Here is the search for an ionisation energy of 4.96 eV, within 0.08 eV, among 9 films with (110) faces. Each candidate was calculated in turn with PBE in GPAW 26.7.0.

Here is the band gap for each candidate, taken from earlier calculations:

| candidate | crystal structure | film | band gap (eV) |
|---|---|---|---|
| ZnTe(110) | zinc blende | 10.9 Å | 1.63 |
| In2AsP(110) | I-42d | 17.2 Å | 0.58 |
| PbSnS2(110) | Pmc2_1 | 5.9 Å | 1.19 |
| LiInTe2(110) | I-42d | 9.2 Å | 1.68 |
| TiO2(110) | I4_1/amd | 6.7 Å | 2.20 |
| SrS(110) | rock salt | 6.4 Å | 1.35 |
| SiC(110) | zinc blende | 15.4 Å, H-capped | 1.72 |
| HfTiO4(110) | I4_1/amd | 7.2 Å | 3.03 |
| InAlN2(110) | I-42d | 8.4 Å | 0.86 |

For films with (110) faces, previous results suggest that the band gap and the ionisation energy mostly rise together. Candidates with a larger band gap should therefore have a higher ionisation energy, and I chose on that basis.

I started with HfTiO4(110), which gave 7.51 eV. With the result too high, SrS(110) came next because of its smaller band gap (1.35 eV). It gave 3.76 eV. The last two results, joined by a straight line, point to a band gap of about 1.89 eV. Among those left, SiC(110) is closest with 1.72 eV. Its result was 4.98 eV. That puts it within the tolerance, so I stopped the search with this crystal.